The aim is to find the biaxial strain in the (0001) plane at which AlInP2 (R3m) has a band gap of 1.585 eV, within 0.005 eV. The band gap is calculated with r2SCAN in the unnamed code. Before these calculations, all structures had been relaxed with PBE. Runs are possible only at the following settings: -2, -1, 0, +1 and +2 %.

At 0 %, the first calculation yields 1.520 eV. The result falls short of the target, and one run gives no direction. The second run, at -1 %, yields 1.431 eV.

By a linear estimate through the last two points, the target lies at about +0.7 %. The next run uses +1 % and yields 1.587 eV. That lies within the tolerance, so no further run is needed. Total: three runs.